The question is at which biaxial strain in the (0001) plane the minimum direct gap of LuScO3 (P3m1) reaches 4.17 eV. A tolerance of 0.01 eV is allowed. Calculations with MS2 in GPAW answer it. The geometry of each crystal was first relaxed with PBEsol. The search is limited to the settings 0, +0.8, +1.6 and +2.4 %.

The first run is at +1.6 %. It gives 4.22 eV. The value is too high. With one run, the direction is unclear. We add a run at +0.8 %, with result 4.26 eV. Draw a straight line through the last two points. It meets the target near +2.60 %. At +2.4 %, the closest setting, we get 4.17 eV. This matches the target of 4.17 eV within the tolerance. The search ends after three runs.

Each run described above appears once in the next table. The rows follow the order of the calculations.

\begin{tabular}{lr}
\hline
strain (\%) & minimum direct gap (eV) \\
\hline
1.6 & 4.22 \\
0.8 & 4.26 \\
2.4 & 4.17 \\
\hline
\end{tabular}